## Finding a target maximum zone-centre phonon frequency without LO shift among crystals with the zinc-blende structure

Our goal is a maximum zone-centre phonon frequency without LO shift of 147 cm⁻¹, within 20 cm⁻¹, among 11 crystals with the zinc-blende structure. We compute the maximum zone-centre phonon frequency without LO shift of one candidate after another with PET-OMAD-S+D3(BJ) in UPET. Below we list the mean atomic mass of the candidates, known beforehand.

```
candidate	mean atomic mass (u)
CdS	72
SiC	20
GaSb	96
SnC	65
CdTe	120
GaP	50
InN	64
CdSe	96
GeC	42
GaN	42
GaAs	72
```

Earlier results on crystals with the zinc-blende structure point to a trend: where the mean atomic mass is higher, the maximum zone-centre phonon frequency without LO shift is mostly lower. This trend guides the choice. First we calculate GaP, which gives a maximum zone-centre phonon frequency without LO shift of 361 cm⁻¹. Too high. A higher mean atomic mass should help, so we try GaAs (72 u) and get 267 cm⁻¹. We need a lower value, so we choose GaSb, with a higher mean atomic mass of 96 u. Its result is 225 cm⁻¹. That is too high, so we turn to a crystal with a higher mean atomic mass: CdTe, with 120 u. It gives 154 cm⁻¹. The result lies within the tolerance of the target, which makes this the crystal we seek.